The task is to find, among 11 crystals of space group R3m, a crystal whose elastic constant C33 is 123.87 GPa within 10.00 GPa. Each candidate is calculated in turn with MACE-MPA-0, using MACE. From earlier calculations, the candidates have the following mean nearest-neighbour distances:

```
candidate     mean nearest-neighbour distance (Å)
GdTlTeSe                                   3.1064
MgSiN2                                     1.7959
LiInTe2                                    2.7495
GaIn6P7                                    2.5453
Zr3Hf2Pb5O15                               2.1331
Ga5P4N                                     2.2559
V2MnCoBi2                                  2.4724
Zr2Ti2MoC5                                 2.2262
Zn5Cd2O7                                   2.0219
Ga5As2P2N                                  2.2836
TiNbCo8W2                                  2.4636
```

Earlier results for crystals of space group R3m show that those with a larger mean nearest-neighbour distance mostly have a lower elastic constant C33. This guides the choice of the next candidate.

For the first candidate, Zr3Hf2Pb5O15, the result is 173.48 GPa.

This is too high, so the next candidate has a larger mean nearest-neighbour distance: Ga5P4N, at 2.2559 Å. It gives 160.26 GPa.

From a straight line through the two latest results, the target lies at a mean nearest-neighbour distance of roughly 2.5939 Å. We take GaIn6P7, with 2.5453 Å, and obtain 122.83 GPa.

This crystal is the one sought, and the search ends.